For InSbTe3 (single layer), we search for the share of Te replaced by Se that gives a mean nearest-neighbour distance of 2.911 Å, within 0.010 Å. Each run uses PET-OMat-S+D3(BJ) in UPET. The workflow accepts only 0, 16.7, 66.7, 83.3 and 100 % as settings, so the answer has to come from this list.

Starting at 0 %, we obtain 2.966 Å.

We begin at the edge of the range and get a value that is too high. This leaves one direction open, so we continue with 16.7 % and obtain 2.905 Å.

The result falls within the tolerance, and we stop after two runs.